Reaching a target minimum direct gap in W3MoSe4S4 (Pm) by adjusting the strain along [010] under uniaxial stress

Using PBE in GPAW, we look for the strain along [010] under uniaxial stress that brings the minimum direct gap of W3MoSe4S4 (Pm) to 1.141 eV, with a tolerance of 0.005 eV. All calculations start from crystal structures relaxed with PBE+D3(BJ). The available settings are limited to -1.5, -0.75, 0, +0.75 and +1.5 %.

At 0 %, the first calculation yields 1.195 eV. That is too high, and a single run doesn't tell us which way to go, so a second run is made at +0.75 %. It gives 1.216 eV. From a straight line through the previous two runs, the estimate is about -1.93 %. The next run is at -1.5 %, as near to it as we can get, giving 1.144 eV. This is close enough to the target, and no further runs are needed.